**A crystal with a chosen electron affinity among films with (110) faces**

The question is which of 12 films with (110) faces reaches an electron affinity of 1.365 eV, within 0.100 eV. Each candidate is calculated in turn, with LDA in CP2K. The structures used here come from a relaxation with PBE. That step came first. Known values of band gap from earlier calculations are given in the table for each candidate.

```
candidate        crystal structure                    film  band gap (eV)
Na4H3F(110)                 P4/mmm                   4.8 Å          3.158
K2NaCl3(110)                I4/mmm                   9.3 Å          4.564
Cs2KScCl6(110)               Fm-3m                  15.7 Å          3.635
In2PN(110)                       –   8 Å, N at the surface          0.183
In2SbP(110)                      –  8 Å, Sb at the surface          0.534
InN(110)               zinc blende                   3.6 Å          1.132
SiGeO4(110)                 C222_1                  15.2 Å          4.021
Cs2CaZnBr6(110)              Fm-3m                  15.7 Å          2.494
BAs(110)               zinc blende                  15.3 Å          0.358
K2MgMnF6(110)                 C2/m                   6.2 Å          2.120
Y2Sc2InN5(110)              I4/mmm                   4.8 Å          0.961
ScN(110)                 rock salt                   6.4 Å          0.883
```

For films with (110) faces, earlier results link band gap and electron affinity. A larger band gap mostly comes with a smaller electron affinity. The choice below follows this. The first candidate, K2MgMnF6(110), gives 2.104 eV. The result is too high. Next is a crystal with a larger band gap: Na4H3F(110), with 3.158 eV. It gives 1.387 eV. The result is within the tolerance. This crystal is the answer. The search took two runs.